Setting the minimum direct gap of Al4C3 (R-3m) by varying the strain along [1-100] under uniaxial stress

Using PBEsol in Quantum ESPRESSO, we search for the strain along [1-100] under uniaxial stress at which the minimum direct gap of Al4C3 (R-3m) equals 1.90 eV, give or take 0.01 eV. Calculations are available only at -4.5, -3, -1.5 and 0 %, so the answer has to be one of these settings.

At −1.5 %, the starting point, the result is 1.87 eV.
Too low so far. Since one run alone does not show which way to go, a second one follows at −4.5 %, yielding 1.73 eV.
Since the result moved away from the target, we switch to 0 % on the other side and find 1.90 eV.
This lies within the tolerance, so 1.90 eV counts as reached after three runs in total.

All of the calculations mentioned so far appear below, listed in the order in which they were run.

| strain (%) | minimum direct gap (eV) |
|---|---|
| −1.5 | 1.87 |
| −4.5 | 1.73 |
| 0 | 1.90 |